# Tuning the mean nearest-neighbour distance of ZnS (P6_3mc) by shear strain between [0001] and [1-100]

The question is at which shear strain between [0001] and [1-100] the mean nearest-neighbour distance of ZnS (P6_3mc) reaches 2.351 Å, within 0.001 Å. It is answered by calculations with MACE-MPA-0 in MACE 0.3.16. At settings other than 0, +1.8, +3.6 and +5.4 %, no runs could be done.

The search begins at 0 %, where the result is 2.359 Å.

At the outermost setting the first result exceeds the target. The remaining candidates all lie on one side of it, so +3.6 % follows, with the result 2.353 Å.

A straight line through the last two runs reaches the target at about +4.8 %. The nearest available setting is +5.4 %, which gives 2.351 Å.

Since this value satisfies the tolerance, the search terminates after three runs.